This section searches for the strain along [001] under uniaxial stress that gives InP (zinc blende) a density of 4.727 g/cm³, with a tolerance of 0.005 g/cm³. All runs use SCAN, as implemented in VASP. The available settings are limited to -3, -1.5, 0, +1.5 and +3 %.

We start at -3 %, which gives 4.797 g/cm³.

It is known that stretching a crystal usually lowers its density. With the value so far too high, the search moves to -1.5 %, which yields 4.775 g/cm³.

Drawing a straight line through the last two results gives about +1.8 % for the target. We use +1.5 %, the nearest available setting, and obtain 4.725 g/cm³.

With this result inside the tolerance, the search is complete after three runs.

The table below lists all runs described above, in the order in which they were performed.

```
strain (%)  density (g/cm³)
-3                    4.797
-1.5                  4.775
1.5                   4.725
```